Goal: the share of Zr replaced by Ti at which the maximum zone-centre vibration frequency of Zr3HfO8 (P-4m2) reaches 701.42 cm⁻¹, within 3.00 cm⁻¹. Calculations with PBE in the unnamed code answer this. Calculations can be run at 0, 33.3, 66.7 and 100 % and at no other settings.

The first run, at 33.3 %, gives 664.23 cm⁻¹. Too low. One point gives no direction, so the second run is at 0 %, giving 631.21 cm⁻¹. The last two runs, joined by a straight line, point to about 71 %. The nearest setting available is 66.7 %, which gives 668.79 cm⁻¹. Still short of the target after a step in the right direction. The next run, at 100 %, gives 699.94 cm⁻¹. This is close enough to the target, and the search ends after four runs.

Runs to date, in order of execution:

```
share replaced (%)  max. vibration at Γ (cm⁻¹)
33.3                                    664.23
0                                       631.21
66.7                                    668.79
100                                     699.94
```